## Search over the biaxial strain in the (001) plane for a target minimum direct gap of C (diamond)

To locate the biaxial strain in the (001) plane giving a minimum direct gap of 5.315 eV (within 0.050 eV) for C (diamond), a series of PBE calculations was run in SIESTA. The grid of settings comprised 0, +1.2, +2.4 and +3.6 % only.

At +3.6 %, the initial calculation yielded 4.707 eV. A value that was too low came from the first run, which used an extreme setting. The remaining settings all lay on one side, so +2.4 % was taken next, with a result of 4.993 eV. The straight line through the previous two runs crossed the target at about +1.0 %. At +1.2 %, the setting nearest to this, the value was 5.298 eV. This lay close enough to the target of 5.315 eV, and the search stopped after three runs.

All runs described above are listed in the table below in the order in which they were performed.

```
strain (%)	minimum direct gap (eV)
3.6	4.707
2.4	4.993
1.2	5.298
```